## A target bulk modulus among crystals that contain tin

Which of 12 crystals that contain tin has a bulk modulus of 28.60 GPa, within 4.00 GPa? To find out, we calculate the bulk modulus with r2SCAN in VASP for one candidate after another.

For each candidate, the mean nearest-neighbour distance from earlier calculations is as follows.

| candidate | structure | mean nearest-neighbour distance (Å) |
|---|---|---|
| Sn2SO3 | R-3m | 2.178 |
| Si5Sn2Pb | P-42m | 2.485 |
| SnPb3O | Pm-3m | 2.733 |
| Cd2SnPbP4 | I-4 | 2.550 |
| BeSnP2 | I-42d | 2.278 |
| TiSnO3 | P4mm | 1.954 |
| CdSnP2 | I-42d | 2.537 |
| CoSn | CsCl type | 2.716 |
| SiGeSn2O8 | I-4m2 | 1.754 |
| Cs2SnI6 | Fm-3m | 3.175 |
| KSnPBr2 | P-6m2 | 2.785 |
| HfNiSn | half-Heusler | 2.628 |

We rely on a trend seen in earlier results for crystals that contain tin. Those with a larger mean nearest-neighbour distance mostly have a lower bulk modulus. Starting with Sn2SO3, we obtain 84.86 GPa. The value is too high, which points to a larger mean nearest-neighbour distance. The next choice, CdSnP2 at 2.537 Å, yields 65.34 GPa. The result lies above the target, so the search moves to a larger mean nearest-neighbour distance. KSnPBr2, at 2.785 Å, gives 31.07 GPa. This crystal meets the target of 28.60 GPa, and the search stops after three runs.